Target mean nearest-neighbour distance within a set of crystals of space group P2_1/c

Using UPET 0.3.1 with PET-OMat-S, the mean nearest-neighbour distance is calculated for candidates from 11 crystals of space group P2_1/c, one at a time, until one reaches 2.518 Å within 0.020 Å.

Each candidate's mean atomic mass is known beforehand and is given in the table below.

| candidate | mean atomic mass (u) |
|---|---|
| Na2CuF4 | 27 |
| IrWO4 | 73 |
| Cu2BiS3 | 72 |
| CoP2 | 40 |
| CoAs2 | 70 |
| ZnCuS4 | 43 |
| CrCoTe4 | 104 |
| MgAs4 | 65 |
| CoSb2 | 101 |
| CoAgAs4 | 78 |
| La2SnPbS6 | 80 |

In earlier work on crystals of space group P2_1/c, those with a higher mean atomic mass were mostly found to have a larger mean nearest-neighbour distance. Candidates are picked with this in mind.

Starting with CoP2 gives a mean nearest-neighbour distance of 2.212 Å. The value falls short of the target, so the next candidate should have a higher mean atomic mass. Cu2BiS3, at 72 u, gives 2.282 Å. With the value below the target, a candidate with a higher mean atomic mass is needed, and CoSb2 (101 u) gives 2.537 Å. With this the search is complete after three runs: this is the crystal required.